Among 12 crystals of space group P-6m2, one with a density of 7.359 g/cm³ (tolerance 0.200 g/cm³) is sought. Candidates are calculated one after the other with LDA in GPAW 26.7.0.

Each candidate's mean atomic mass, which is known beforehand, is given below.

| candidate | mean atomic mass (u) |
|---|---|
| TaTeS | 113.54 |
| MgPbSeS | 85.63 |
| Ti2TaSiC2 | 54.80 |
| Hf3Ga3In2 | 121.78 |
| ZrCo6Si2Ge4 | 60.89 |
| CaYGeH | 50.66 |
| NbWMo2S8 | 60.43 |
| Mg3BiAs2P | 66.10 |
| TiAlWC | 67.67 |
| Mg2PBr | 39.87 |
| Sc3Ga3In2 | 71.71 |
| Al3InC3 | 33.11 |

In earlier results for crystals of space group P-6m2, crystals with a higher mean atomic mass were mostly found to have a higher density. This is taken into account when selecting the next candidate.

Starting with Mg3BiAs2P, we obtain a density of 3.880 g/cm³.

The result lies below the target. We therefore move to a higher mean atomic mass and calculate TaTeS (113.54 u), which yields 8.944 g/cm³.

That is above the target, so we choose MgPbSeS, whose mean atomic mass of 85.63 u is lower. It gives 6.388 g/cm³.

Taken together, the results and the search rule indicate that the wanted crystal should have a mean atomic mass in the range from 85.63 u to 113.54 u. None of the untried candidates has a mean atomic mass in this range, so the search stops here. Of all crystals computed, MgPbSeS came closest, with 6.388 g/cm³.